# Screening of crystals that contain tin by Debye temperature

Which of 12 crystals that contain tin has a Debye temperature of 541 K, within 20 K? The Debye temperature is calculated with PBEsol in VASP 6.6.1, one candidate at a time. Earlier calculations give the volume per atom for every candidate, as shown in the following table.

<table>
<tr><th>candidate</th><th>structure</th><th>volume per atom (Å³)</th></tr>
<tr><td>Be2SiSnSbAs3</td><td>P1</td><td>21.669</td></tr>
<tr><td>CdAg2SnTe4</td><td>I-42m</td><td>32.830</td></tr>
<tr><td>CaSnB2O6</td><td>R-3</td><td>11.025</td></tr>
<tr><td>CdSnSb2</td><td>P3m1</td><td>34.405</td></tr>
<tr><td>Rb2HgSnTe4</td><td>I-42m</td><td>35.213</td></tr>
<tr><td>Ba2TiSnO6</td><td>Fm-3m</td><td>13.258</td></tr>
<tr><td>HfSnS4</td><td>P2_1</td><td>21.178</td></tr>
<tr><td>CuAgSn2</td><td>P-3m1</td><td>20.333</td></tr>
<tr><td>GeSnS4</td><td>I-4</td><td>25.430</td></tr>
<tr><td>SiGe2SnO8</td><td>P2/m</td><td>9.688</td></tr>
<tr><td>Ge2SnN4</td><td>P2_1/m</td><td>13.713</td></tr>
<tr><td>K4SnTe4</td><td>P-43m</td><td>40.386</td></tr>
</table>

Earlier results for crystals that contain tin show that those with a larger volume per atom mostly have a lower Debye temperature. This trend guides the choice of candidates. For the first candidate, SiGe2SnO8, the Debye temperature comes out as 717 K. Being above the target, this calls for a larger volume per atom. CuAgSn2, at 20.333 Å³, gives 231 K. From a straight line through the two latest results, the target corresponds to a volume per atom of roughly 13.543 Å³. Among the remaining crystals, Ge2SnN4 (13.713 Å³) is closest. Its result is 444 K. Joining the last two results by a straight line gives about 10.698 Å³ as the volume per atom for the target. CaSnB2O6, with 11.025 Å³, is nearest among those left and gives 569 K. A linear estimate from the last two results places the target near a volume per atom of 11.627 Å³. The closest remaining candidate is Ba2TiSnO6, at 13.258 Å³, with 546 K. This crystal satisfies the tolerance and is the one looked for, and the search concludes after five runs.